## The pressure that gives BaF2 (fluorite) a chosen minimum optical phonon frequency

The target is a minimum optical phonon frequency of 256.5 cm⁻¹ for BaF2 (fluorite), with a tolerance of 4.0 cm⁻¹. The setting varied is the pressure. Each run uses PBEsol in VASP 6.6.1. Runs were possible only at the settings 0, 4, 8 and 12 GPa.

The starting point is 0 GPa. It gives 182.1 cm⁻¹. Since the first setting lies at one end of the range, a result that is too low leaves only one side open. The search moves to 4 GPa. This run gives 211.2 cm⁻¹.

A straight line through the last two runs reaches the target at about 10.2 GPa. The nearest available setting is 12 GPa. It gives 254.5 cm⁻¹. The tolerance is met, and the search stops after three runs.